### Which of the crystals that contain scandium has the wanted shear modulus

Among 15 crystals that contain scandium, we look for one with a shear modulus of 37 GPa, within 5 GPa. Each candidate is calculated in turn with PET-OMat-S in UPET.

Earlier calculations give the formation energy of each candidate:

| candidate | structure | formation energy (eV/atom) |
|---|---|---|
| Sc2AlGa4InAs8 | Pm | −0.42 |
| Sc3GaN4 | P4/mmm | −1.45 |
| Sc3Ta3Cd2 | P-4m2 | 0.15 |
| Y2Sc3In3N8 | Pm | −1.04 |
| Sc4AlInN6 | Pm | −1.40 |
| Y2ScGaN4 | R-3m | −1.33 |
| YSc6GaN8 | C2/m | −1.66 |
| Y6ScAlN8 | C2/m | −1.63 |
| ScAl2GaN4 | P4mm | −1.06 |
| Mg2ScTa | Pmm2 | 0.25 |
| ScGaInN3 | Cm | −0.70 |
| Sc2SiPb | Pmn2_1 | −0.46 |
| Lu3Sc5S | P-62m | −0.36 |
| ScAl2GaN4 | R-3m | −1.08 |
| ScIn3Pt2 | R3m | −0.66 |

Within crystals that contain scandium, earlier results link a higher formation energy to a lower shear modulus in most cases. This points the search to the next candidate.

For Mg2ScTa, calculated first, the result is 29 GPa. Since the value falls short of the target, Lu3Sc5S follows, with a lower formation energy of −0.36 eV/atom. It yields 29 GPa. The last value is too low. A lower formation energy points to Sc2SiPb, at −0.46 eV/atom, which gives 39 GPa. Its value matches the target of 37 GPa within the tolerance, so this is the crystal the search looked for.